Using UPET 0.3.1 with PET-MAD-S 1.6, runs at several values of the pressure are made until the change in volume per atom of CaO (rock salt) is within 0.4 % of -13.0 %. Runs are available only at the following settings: 5, 10, 15 and 20 GPa.

The first calculation is done at 10 GPa and comes out at -7.6 %. That is too high. One run does not show which way to go, so a second run follows at 5 GPa. It gives -4.1 %.

A straight line through the last two runs reaches the target at about 17.7 GPa. The nearest available setting is 20 GPa, which gives -13.0 %. This is close enough to -13.0 %, so no further runs are needed.